## Data for crystals of three elements: locating a given transverse speed of sound

This section records a search among 14 crystals of three elements for one with a transverse speed of sound of 4.89 km/s, with a tolerance of 0.20 km/s. Candidates are calculated one after another with PET-MAD-S 1.6 using UPET 0.3.1. Values of the mean nearest-neighbour distance for all candidates, obtained in earlier calculations, are collected in the table below.

```
candidate  structure  mean nearest-neighbour distance (Å)
GeSn2Pb          R3m                                 2.74
TiZnBr6          R-3                                 2.53
In5AgAu4          Pm                                 2.78
TiNb2C3        P-3m1                                 2.21
Al7As6P          R3m                                 2.44
Ga2SbAs          R3m                                 2.51
ScAlP2         P-4m2                                 2.44
Al2HgTe4         I-4                                 2.67
Cs2WCl6        Fm-3m                                 2.66
Cd6Se5S         P3m1                                 2.62
ZrAlAg          Imma                                 2.81
Al6PN5          P3m1                                 1.92
Si5PbC6           Cm                                 1.91
ScTiN2          R-3m                                 2.16
```

The choice is guided by earlier results for crystals of three elements: within that group, those with a larger mean nearest-neighbour distance mostly show a lower transverse speed of sound. First, Cs2WCl6 is calculated, giving a transverse speed of sound of 1.37 km/s. This is too low, so the next candidate has a smaller mean nearest-neighbour distance: Si5PbC6, with 1.91 Å. It gives 5.38 km/s. A linear estimate from the last two results places the target at a mean nearest-neighbour distance of about 2.00 Å. The nearest remaining candidate is Al6PN5, at 1.92 Å, which yields 5.40 km/s. The value for Al6PN5 departs from the target, contrary to expectation from its mean nearest-neighbour distance. Other factors play a part, and the search proceeds. Since the result exceeds the target, ScTiN2 is chosen next for its larger mean nearest-neighbour distance of 2.16 Å. Its value is 5.93 km/s. This goes against the rule of thumb: ScTiN2 lies further from the target, showing that mean nearest-neighbour distance is not the whole story. The search goes on. Since the result exceeds the target, Al7As6P is chosen next for its larger mean nearest-neighbour distance of 2.44 Å. Its value is 3.40 km/s. Joining the last two results by a straight line gives a mean nearest-neighbour distance of about 2.28 Å for the target. TiNb2C3, with 2.21 Å, is the closest of those remaining and gives 4.89 km/s. The search therefore ends here, after six runs, with this crystal as the answer.